We want to find the strain along [001] under uniaxial stress at which the mean nearest-neighbour distance of Ga2CuPS2 (I-4m2) reaches 2.2841 Å, within 0.0007 Å. To answer this, we run calculations with LDA in CP2K. For this question, the available settings are 0, +1.5, +3 and +4.5 %, and we cannot compute any values in between.

The search starts at +3 %, where the result is 2.2891 Å.

So far the result is too high. We know that stretching a crystal usually moves its atoms apart. This points to +1.5 %, which yields 2.2843 Å. This meets the target of 2.2841 Å within the tolerance, and the search finishes after two runs.